Among 9 films that contain oxygen, one with a work function of 5.76 eV (within 0.09 eV) is sought. Candidates are calculated one after the other with PBEsol in VASP.

Values of mean nearest-neighbour distance known from earlier calculations are listed below for each candidate:

```
candidate       crystal structure                     film  mean nearest-neighbour distance (Å)
Pr2O3(0001)                 P-3m1                    5.9 Å                                2.341
CuO(10-10)               wurtzite                   10.6 Å                                1.879
LiNiSO(11-20)                 R3m                    9.1 Å                                1.963
LiCo2AgO4(010)               C2/m                    7.1 Å                                1.908
Mn3Co2O5(001)                   –  11 Å, Co at the surface                                2.016
Mn3Fe2O5(001)                   –  11 Å, Fe at the surface                                2.072
HfWO4(101)                 P4/mmm                    8.6 Å                                2.064
CuAgO4(110)                  Imma                    6.1 Å                                1.882
Cr5Se4O6(001)                   –   7 Å, Se at the surface                                1.909
```

The choice was guided by a trend seen in earlier results for films that contain oxygen: a larger mean nearest-neighbour distance mostly comes with a smaller work function.

The search begins with HfWO4(101). Its work function comes out as 3.85 eV. As the result is below the target, CuO(10-10) was chosen next for its smaller mean nearest-neighbour distance (1.879 Å). This gives 5.80 eV. This is therefore the crystal that was being looked for, with the target of 5.76 eV met within tolerance.